This search goes through 10 crystals that contain manganese to find one with a maximum lasting d-shell moment of 2.3 μB, within 0.1 μB. The maximum lasting d-shell moment is calculated with PBEsol+DMFT in w2dynamics, one candidate at a time. Before these calculations, the crystal structures had been relaxed with PBEsol. The calculations assume a paramagnet at 600 K.

Here is the maximum instantaneous d-shell moment of every candidate, taken from earlier calculations:

| candidate | structure | max. instantaneous moment of a d shell (μB) |
|---|---|---|
| Mn2FeNi | P2/m | 2.48 |
| TiMnCo4Si2 | P4/nmm | 3.48 |
| Mn3Al | P6_3/mmc | 2.38 |
| Mn3Fe3Ge2 | Pmmm | 2.95 |
| MnAl | CsCl type | 2.57 |
| BaMn2Si2 | I4/mmm | 2.73 |
| Mn2NiS4 | C2/m | 2.21 |
| BaMnAsF | P4/nmm | 4.59 |
| MnCoSn2 | Imm2 | 2.99 |
| MnGaNiRh | Pmmm | 3.83 |

Earlier results for crystals that contain manganese show that those with a larger maximum instantaneous d-shell moment mostly have a larger maximum lasting d-shell moment. We can use this to guide the choice.

To start, we calculate MnAl and obtain 2.0 μB. Because the result is too low, we choose BaMn2Si2, whose maximum instantaneous d-shell moment of 2.73 μB is larger. Its result is 2.1 μB. A straight line through the last two results puts the target at a maximum instantaneous d-shell moment of about 3.05 μB. Among the crystals left, MnCoSn2 comes nearest (2.99 μB), and it gives 2.7 μB. Using a straight line through the two latest results, the estimate is a maximum instantaneous d-shell moment of about 2.82 μB. Of the candidates left, Mn3Fe3Ge2 (2.95 μB) is closest, and its result is 2.6 μB. So far the search has not found a match. From the results and the rule that guided the search, the crystal we want should have a maximum instantaneous d-shell moment between 2.73 μB and 2.95 μB, yet none of the remaining candidates falls in that range. The closest result came from BaMn2Si2, with 2.1 μB.